Which of 11 films that contain aluminium reaches an electron affinity of 2.52 eV, within 0.08 eV, is settled by calculation. With PBE in CP2K, the candidates are treated one at a time. The crystal structures had been relaxed beforehand with another method, PBEsol.

The following table gives, for each candidate, the band gap obtained in earlier calculations.

| candidate | crystal structure | film | band gap (eV) |
|---|---|---|---|
| Al3InAs4(010) | Cm | 8.2 Å | 1.19 |
| AlGa2N3(010) | Imm2 | 14.2 Å | 2.11 |
| AlGaIn2N4(11-20) | R3m | 6.7 Å | 0.93 |
| GaAlAs2(11-20) | P3m1 | 6.0 Å | 0.88 |
| ScAlMgO4(11-20) | R3m | 8.1 Å | 3.71 |
| Sc2AlGaN4(110) | P4/mmm | 6.5 Å | 0.30 |
| AlGaAsN(11-20) | P3m1 | 5.4 Å | 0.53 |
| Sc4AlInN6(010) | C2/m | 9.4 Å | 0.96 |
| Al2In3SbAs4(010) | Cm | 6.4 Å | 0.31 |
| Al2Ga3Sb5(11-20) | R3m | 8.7 Å | 0.63 |
| AlN(11-20) | P6_3/mmc | 16.5 Å | 2.13 |

The choice is guided by what earlier results show for films that contain aluminium: a larger band gap usually comes with a smaller electron affinity.

The search starts with AlGaIn2N4(11-20). Its electron affinity is 4.42 eV. The result lies above the target. We therefore turn to a crystal with a larger band gap, namely ScAlMgO4(11-20) (3.71 eV), and obtain 1.88 eV. Too low. Following the rule of thumb, we choose AlN(11-20), whose band gap of 2.13 eV is smaller, and find 2.49 eV. Since the result is within the tolerance, the search has found its crystal.